To find a crystal among 12 crystals of space group I-4 with a minimum direct gap of 3.5 eV (within 0.1 eV), I calculated candidates one at a time using HSE06 in the unnamed code. For the structures themselves, a prior relaxation with r2SCAN was used. Each candidate's mean atomic mass is already available and listed here.

| candidate | mean atomic mass (u) |
|---|---|
| NaGaSnS4 | 49 |
| MgCdPb2P4 | 84 |
| ZnAu2SiSe4 | 100 |
| Sr2SiGeN4 | 41 |
| BeAg2SnS4 | 59 |
| Cu2ZnSnS4 | 55 |
| GaCuHg2Se4 | 106 |
| Cu2GePbS4 | 67 |
| ZnCu2GeTe4 | 97 |
| GaAuSnS4 | 73 |
| ZnCu2SiSe4 | 67 |
| CaCdSn2P4 | 64 |

Going by earlier results for crystals of space group I-4, those with a higher mean atomic mass mostly have a smaller minimum direct gap. This guides which one to try.

First up is CaCdSn2P4, which gives 1.5 eV. The value falls short, so the choice falls on NaGaSnS4, which has a lower mean atomic mass of 49 u. It gives 3.5 eV. This crystal matches 3.5 eV within tolerance, which ends the search.